# Setting the electron affinity of AlN (wurtzite) by thickness of a film with (10-10) faces

For AlN (wurtzite), the thickness of a film with (10-10) faces is varied until the electron affinity equals 3.036 eV within 0.009 eV. Each run is a PW91 calculation in VASP. Structures: relaxed in advance with PBE, not with the method used for these values. The set of permitted settings is 5.4, 8.1, 10.8 and 13.5 Å. Runs outside this set are not possible.

Run 1 at 5.4 Å: 3.224 eV.

First run at an extreme setting: value too high. Remaining settings are all on one side. Next run: 8.1 Å, result 3.188 eV.

Correct direction, insufficient step. Next: 10.8 Å. Result: 3.102 eV.

The step was too small. Going further, to 13.5 Å, gives 3.040 eV.

This is within tolerance of the target, and the search ends.